**Finding the biaxial strain in the (001) plane that gives Si3Ge3N8 (Imm2) the wanted in-plane stress**

We want the biaxial strain in the (001) plane at which Si3Ge3N8 (Imm2) has an in-plane stress of 4.86 GPa, to within 0.90 GPa. To find it we run PBE in VASP at several settings. The setup allows runs at -2, -1, +1 and +2 % and at nothing in between.

A first calculation at -1 % yields -4.80 GPa. The value so far is too low. Since more stretching needs more tensile stress, the next setting to try is +2 %, which gives 8.37 GPa. From the last two runs, a straight line predicts the target at roughly +1.2 %. The nearest setting on offer is +1 %. It yields 4.38 GPa. 4.38 GPa at +1 % meets the target of 4.86 GPa, so we stop here after three runs.